We look among 10 crystals that contain phosphorus for one whose bulk modulus is 61.66 GPa, to within 4.00 GPa. Each candidate is calculated separately with MACE-MPA-0+D3(BJ) in MACE. From earlier calculations, the volume per atom of each candidate is already known:

| candidate | volume per atom (Å³) |
|---|---|
| Al4SbAs2P (P3m1) | 23.401 |
| Ga5InAs5P (Cm) | 23.398 |
| Al4Ga4PN7 (Cm) | 11.952 |
| Ge3As2P (C2/m) | 22.219 |
| Al5InP6 (P3m1) | 21.078 |
| Li2TaPO6 (R-3) | 9.008 |
| InP (zinc blende) | 25.965 |
| GePTe3 (R-3) | 28.037 |
| In2AsP (R3m) | 27.232 |
| In5As3P2 (R3m) | 27.560 |

For crystals that contain phosphorus, earlier results point one way: a larger volume per atom mostly comes with a lower bulk modulus. The choice of candidate follows this.

First candidate: GePTe3. Its bulk modulus comes out at 30.91 GPa. The value falls short. A smaller volume per atom should help, so Ga5InAs5P, at 23.398 Å³. It gives 72.83 GPa. A linear estimate puts the required volume per atom at about 24.634 Å³. Among the remaining crystals Al4SbAs2P, at 23.401 Å³, is nearest. Its result is 83.67 GPa. The rule of thumb fails for Al4SbAs2P: its result moves away from the target. The volume per atom is not the whole story, and we keep going. Since that is too high, we pick a crystal with a larger volume per atom, namely In2AsP at 27.232 Å³. It gives 64.90 GPa. This is the crystal that was sought, with a value matching 61.66 GPa.